Density of Ge7C (P-43m) as a function of biaxial strain in the (111) plane

At which biaxial strain in the (111) plane does the density of Ge7C (P-43m) reach 5.39 g/cm³, within 0.01 g/cm³? Calculations with PBEsol in CP2K 2026.2 answer this. The settings available for runs are -1.6, -0.8, 0, +0.8 and +1.6 %, and no others.

We start at 0 %. The result is 5.26 g/cm³. The current value is too low. The next setting follows from physics, because stretching a crystal usually lowers its density. We choose -1.6 %. It yields 5.39 g/cm³. With 5.39 g/cm³ at -1.6 %, the target is met after two runs.